I looked for a crystal among 11 crystals of four elements whose longitudinal speed of sound is 3.12 km/s, allowing 0.20 km/s either way, using MACE-MPA-0 in MACE on one candidate at a time.

From earlier calculations I already have the mean nearest-neighbour distance for every candidate, listed below.

```json
[
  {"candidate": "ZrHf2VN4", "structure": "P3m1", "mean nearest-neighbour distance (Å)": 2.2079},
  {"candidate": "TiNbCN", "structure": "P3m1", "mean nearest-neighbour distance (Å)": 2.1957},
  {"candidate": "SrEuTeSe", "structure": "R3m", "mean nearest-neighbour distance (Å)": 3.1678},
  {"candidate": "Be3CdTe3Se", "structure": "Pmm2", "mean nearest-neighbour distance (Å)": 2.4260},
  {"candidate": "Zr3Ti3WN7", "structure": "Cm", "mean nearest-neighbour distance (Å)": 2.1437},
  {"candidate": "SrTi2SnO6", "structure": "Amm2", "mean nearest-neighbour distance (Å)": 1.9827},
  {"candidate": "Hg6TeSe3S2", "structure": "P3m1", "mean nearest-neighbour distance (Å)": 2.6800},
  {"candidate": "Li2AlInTe4", "structure": "I-4", "mean nearest-neighbour distance (Å)": 2.6953},
  {"candidate": "Si7Ge3SnC5", "structure": "Cm", "mean nearest-neighbour distance (Å)": 2.0378},
  {"candidate": "Ca2TiSnO6", "structure": "Pmm2", "mean nearest-neighbour distance (Å)": 2.0269},
  {"candidate": "MgSn2PbO6", "structure": "R3", "mean nearest-neighbour distance (Å)": 2.1281}
]
```

In earlier results for crystals of four elements, the mean nearest-neighbour distance and the longitudinal speed of sound mostly move in opposite directions, with a larger mean nearest-neighbour distance usually meaning a lower longitudinal speed of sound. This guides my choice.

The first run, on Si7Ge3SnC5, gives 6.41 km/s.

The result is too high. Next is Li2AlInTe4, whose mean nearest-neighbour distance is larger at 2.6953 Å, and it gives 3.16 km/s.

This crystal meets the target within the tolerance, and I stopped after two runs.